**Identification among films that contain titanium of a crystal with a given density of states near the Fermi level**

The question addressed here is which of 12 films that contain titanium reaches a density of states near the Fermi level of 0.623 states/eV per atom, with a tolerance of 0.030 states/eV per atom. It is answered by calculating the density of states near the Fermi level with PBEsol in the unnamed code, candidate by candidate.

Earlier calculations provide the mean nearest-neighbour distance for every candidate, as given in the following table.

```
candidate          crystal structure                     film  mean nearest-neighbour distance (Å)
Ti2Si3Ge(100)                     C2                    4.2 Å                                2.460
TiWSi2Ge2(110)                  F222                    6.2 Å                                2.498
TiIrO4(010)                     Cmmm                   12.9 Å                                1.933
LiTiO2(11-20)                   R-3m                    8.6 Å                                1.958
Ti3Al2Mo5(010)                     –  12 Å, Al at the surface                                2.639
LaTiO3(100)                     Pnma                   11.2 Å                                2.044
Ti2Ta3W5(100)                      –   8 Å, Ti at the surface                                2.663
TiTaAl2Ru4(11-20)               R-3m                    8.6 Å                                2.551
TiNbSi4(010)                    Amm2                    7.0 Å                                2.466
Ti2CN(10-10)                    R-3m                    3.5 Å                                1.980
TiCrO4(100)                   Pmn2_1                    7.3 Å                                1.779
Ti3Ta2Si10(001)                    –  11 Å, Ta at the surface                                2.540
```

Previous results for films that contain titanium suggest that the density of states near the Fermi level is mostly higher when the mean nearest-neighbour distance is larger, and the candidates are chosen accordingly.

1. TiCrO4(100) is taken as the starting candidate, and its density of states near the Fermi level is found to be 0.148 states/eV per atom.
2. Too low. The search turns to Ti2Si3Ge(100), whose mean nearest-neighbour distance of 2.460 Å is larger, and finds 0.638 states/eV per atom.

The deviation from the target is within the tolerance, which identifies this crystal as the one sought.